## Selecting one of the crystals that contain selenium by its Young's modulus

Out of 8 crystals that contain selenium, I want one whose Young's modulus comes to 25.8 GPa within 1.0 GPa. The calculations use r2SCAN in VASP, and I do them for one candidate at a time.

For each candidate, the volume per atom is known from earlier calculations:

```
candidate,volume per atom (Å³)
GeSe2 (I-42d),28.2
Cd4Te2SeS (Pm),31.1
Ga2CuAgSe4 (I-4),23.3
Mg4Se3S (P-43m),25.2
CsKMgSe2 (P-4m2),34.2
InCuSe2 (P-4m2),24.6
YSe (zinc blende),32.4
HgSe (P3_221),27.8
```

Earlier results for crystals that contain selenium show that those with a larger volume per atom mostly have a lower Young's modulus. This relation guides the choice among the candidates.

For Mg4Se3S, the first candidate, I get 50.1 GPa.

The value lies above the target, which points to a larger volume per atom. The next candidate is Cd4Te2SeS, with 31.1 Å³, and it yields 40.3 GPa.

Above the target, so next comes CsKMgSe2, whose volume per atom is larger at 34.2 Å³. It gives 23.3 GPa.

From the last two runs, a straight line reaches the target at a volume per atom of about 33.7 Å³. I took YSe (32.4 Å³), the nearest one left, and got 25.4 GPa.

That matches the target of 25.8 GPa, and the search ends after four runs.